### Selection from crystals that contain nitrogen by mean nearest-neighbour distance

Calculations with WC in GPAW are made one candidate at a time to find which of 14 crystals that contain nitrogen has a mean nearest-neighbour distance of 2.2717 Å, within 0.0200 Å.

For every candidate, the mean atomic mass is known in advance, as listed here.

```
candidate,structure,mean atomic mass (u)
ZnAgN,half-Heusler,62.42
GaFe3N,Pm-3m,50.25
LaYN2,P4/mmm,63.96
ZrN,NiAs type,52.62
ScAlN2,R-3m,24.99
AlB2N3,Imm2,15.10
GaBPN,P3m1,31.38
Ga3P2N,P3m1,47.52
ZrInN2,P4/nmm,58.51
VN,zinc blende,32.47
Ca2MgPN,P4/mmm,29.89
MgGeN2,P3m1,31.24
SrTaNO2,P4mm,62.91
ScGaN2,P4/mmm,35.67
```

Among crystals that contain nitrogen, those with a higher mean atomic mass have mostly had a larger mean nearest-neighbour distance in earlier results, and the search uses this as a guide. Candidate 1 is ZnAgN, and the result is 2.3395 Å. This is above the target, so the next candidate has a lower mean atomic mass: ZrInN2, with a mean atomic mass of 58.51 u. It gives 2.2757 Å. The search ends here, since this crystal meets the target within the tolerance.